Controlling the volume per atom of Zr2HfWC4 (Cm) through the strain along [001] under uniaxial stress

We searched for the strain along [001] under uniaxial stress that brought the volume per atom of Zr2HfWC4 (Cm) to 11.78 Å³, within 0.01 Å³, using PBEsol calculations performed with GPAW. The grid of settings comprised -0.5, 0, +0.5 and +1 % only.

The first run, at 0 %, gave 11.81 Å³. The result was too high. It is known that stretching a crystal usually gives it more volume. The search therefore moved to -0.5 %, and this run gave 11.78 Å³. The value was within the tolerance, and the search was complete after two runs.